The search here runs through 10 crystals of space group I-4m2 that contain sulfur, looking for a volume per atom of 20.03 Å³ within 0.20 Å³. Each candidate is calculated in turn with r2SCAN, using GPAW 26.7.0.

Known values of mean atomic mass for all candidates are collected below.

```
candidate	mean atomic mass (u)
Ga2CuAsS2	57.01
Hg3Se2S	131.96
In2GeS4	61.50
ZnCd2SeS2	72.22
CdPbSeS	107.66
Cd2HgS3	86.93
Zn3Se2S	64.36
HfTiS4	59.10
GeBi2S4	88.40
Cd3Se2S	87.87
```

A useful pattern holds for crystals of space group I-4m2 that contain sulfur in earlier results: a higher mean atomic mass mostly comes with a larger volume per atom. First up is CdPbSeS, with a result of 24.94 Å³. Above the target, then. Next in line is In2GeS4, chosen for its lower mean atomic mass of 61.50 u, and it gives 21.52 Å³. Too high, then. Next is Ga2CuAsS2, whose mean atomic mass of 57.01 u is lower, and it yields 20.16 Å³. This is the crystal the search was looking for, found after three runs.